### Selecting the biaxial strain in its plane for a given band gap in W2SeS3 (single layer)

This section seeks the biaxial strain in its plane for which W2SeS3 (single layer) attains a band gap of 0.91 eV, allowing a deviation of 0.04 eV. The band gap is calculated with PW91 using FLEUR. Prior to these calculations, the crystal structures were relaxed with PBE. Runs were possible at 0, +1, +2 and +4 % only, and the discussion below is confined to these settings.

The first calculation, at 0 %, gives 1.73 eV. An extreme setting was chosen for the first run, and the result exceeds the target. Consequently the search is confined to one side of the range. The next run, at +1 %, returns 1.55 eV. Linear estimation from the two latest runs suggests a setting of about +4.6 %. The nearest available choice, +4 %, is calculated next and yields 0.91 eV. The result agrees with the target of 0.91 eV to within the tolerance, so no further runs are required.